We want to find the strain along a shortest lattice vector under uniaxial stress at which BN (single layer) has a mean nearest-neighbour distance of 1.4281 Å, to within 0.0009 Å. The calculations use Tersoff in LAMMPS. In this set of calculations, runs are possible at -2.4, -1.2, 0, +1.2 and +2.4 % and nowhere in between.

The first run, at 0 %, gives 1.4421 Å. We are too high at the moment. Recall that stretching a crystal usually moves its atoms apart. Following that, we try -1.2 % next, which gives 1.4346 Å. A straight line through the last two runs reaches the target at about -2.2 %. The nearest available setting is -2.4 %, and it gives 1.4276 Å. With 1.4276 Å at -2.4 %, we have reached the target of 1.4281 Å after three runs.

Here are all of these runs together, in the order in which we did them.

```
strain (%),mean nearest-neighbour distance (Å)
0,1.4421
-1.2,1.4346
-2.4,1.4276
```